Finding the thickness of a film with (110) faces that gives MgZnTe2 (I-42d) a chosen mean nearest-neighbour distance

This part searches for a value of the thickness of a film with (110) faces that brings the mean nearest-neighbour distance of MgZnTe2 (I-42d) to 2.6674 Å. Results within 0.0020 Å count as a match. The method is r2SCAN, and the program is the unnamed code. Runs are possible only at the following settings: 6.7, 11.1, 15.5 and 20 Å.

A first run is made at 6.7 Å. It gives 2.6319 Å.

The first result, taken at the outermost setting, was under the target. The search can only move one way from there, so 15.5 Å followed, giving 2.6609 Å.

The result is closer to the target, but not close enough. I continued in the same direction to 20 Å. There the result is 2.6676 Å.

The target of 2.6674 Å is met within the tolerance. The search took three runs.

The table below lists all runs described above, in the order they were made.

```
thickness (Å)	mean nearest-neighbour distance (Å)
6.7	2.6319
15.5	2.6609
20	2.6676
```